Finding the pressure that gives Ce3HfO8 (P4/mmm) a chosen density

The question is which pressure brings the density of Ce3HfO8 (P4/mmm) to 7.994 g/cm³, within 0.009 g/cm³. Runs with PBE in VASP 6.6.1 are used to find it. The calculations are available only at the following settings: 0, 1.5, 3 and 4.5 GPa.

The search begins at 0 GPa, which gives 7.811 g/cm³. The value obtained so far was too low. It is known that pressure raises the density. The next run therefore used 3 GPa, on the side this points to. It gave 7.931 g/cm³. Drawing a straight line through the last two points places the target near 4.6 GPa. At 4.5 GPa, the nearest setting, the result is 7.989 g/cm³. The result meets the target of 7.994 g/cm³ within the tolerance. No further run is needed, and the search ends after three runs.